**Tuning the band gap of Ca2GeO4 (I4/mmm) by biaxial strain in the (100) plane**

The question is at which biaxial strain in the (100) plane the band gap of Ca2GeO4 (I4/mmm) reaches 3.180 eV, within 0.020 eV. We answer it with WC calculations in FLEUR. Before these calculations, all structures were relaxed with HSE06. The runs can only be carried out at the following settings: -0.75, 0, +0.75 and +1.5 %.

We begin with 0 %, which yields 3.271 eV. Too high. To learn the direction, we make a second run at +1.5 %, which yields 3.072 eV. A straight line through the two latest points gives about +0.69 %. We run the nearest available setting, +0.75 %, and get 3.171 eV. The target is reached within the tolerance after three runs, and the search is complete.